Search across 11 crystals with the cubic perovskite structure. Target volume per atom: 34.099 Å³ ± 0.900 Å³. Each candidate is run with r2SCAN in VASP 6.6.1.

Mean atomic mass, already available, per candidate:

| candidate | mean atomic mass (u) |
|---|---|
| KSnI3 | 108 |
| SrVO3 | 37 |
| CaPdH3 | 30 |
| LiWO3 | 48 |
| MgMnO3 | 25 |
| RbCdBr3 | 88 |
| BaInH3 | 51 |
| YCuO3 | 40 |
| NaMnH3 | 16 |
| LaNbO3 | 56 |
| CsGeBr3 | 89 |

Guide for the selection: in earlier results for crystals with the cubic perovskite structure, mean atomic masses and volumes per atom mostly rise together. Starting point LaNbO3, result 13.284 Å³. Result too low. Next candidate KSnI3, mean atomic mass 108 u, higher than before. Result 48.050 Å³. The last two points, joined by a straight line, reach the target at mean atomic mass ≈ 87 u. Next RbCdBr3 (88 u): 33.436 Å³. The result is close enough to 34.099 Å³, so this crystal is the one. Search finished.